At which shear strain between [1-100] and [0001] does the band gap of Se (P3_221) come to 0.939 eV, within 0.007 eV? Calculations with HSE06 in VASP answer this. Before these calculations, the structures had been relaxed with another method, PBE+D3(BJ). The settings that can be run are 0, +2.25, +4.5 and +6.75 %, and nothing in between.

We start at 0 % and obtain 1.070 eV. Since the starting setting was an extreme one and its result came out too high, the search can only move in one direction. Trying +2.25 % gives 1.032 eV. From a linear estimate based on the last two runs, the target lies near +7.8 %. The closest setting we can use is +6.75 %, giving 0.935 eV. This result lies within the tolerance, and the search ends here.